# Searching crystals that contain vanadium for a target density

Which of 9 crystals that contain vanadium has a density of 4.350 g/cm³, within 0.100 g/cm³? We calculate the density one candidate at a time with r2SCAN+D3(BJ)-ATM in the unnamed plane-wave code.

For every candidate, the mean atomic mass is already known and listed here.

```
candidate  structure  mean atomic mass (u)
ZrTi2VSi4       Pmmm                 43.78
VGe2          P6_222                 65.40
V2SeS          P-6m2                 53.23
VWSeS3          P3m1                 68.32
TiV2RuO8        Imm2                 31.57
V2O5            C2/m                 25.98
NbV3N4        P4/mmm                 37.72
VCu3S4         P-43m                 46.23
V5S4            I4/m                 42.55
```

Among crystals that contain vanadium, a higher mean atomic mass has mostly gone with a higher density in earlier results, which helps us decide what to try.

Our first calculation is for V2O5, and it gives a density of 3.656 g/cm³.

That is too low, so the next candidate should have a higher mean atomic mass: NbV3N4, with 37.72 u. It gives 6.809 g/cm³.

From a straight line through the last two points, the target should sit at a mean atomic mass of about 28.56 u. TiV2RuO8, at 31.57 u, is the closest one left and gives 5.212 g/cm³.

After three runs, the search ends without a match. Judging by the results so far and the rule that guided the search, the crystal we want should have a mean atomic mass between 25.98 u and 31.57 u, but none of the untried candidates falls in that range. The closest result came from V2O5, at 3.656 g/cm³.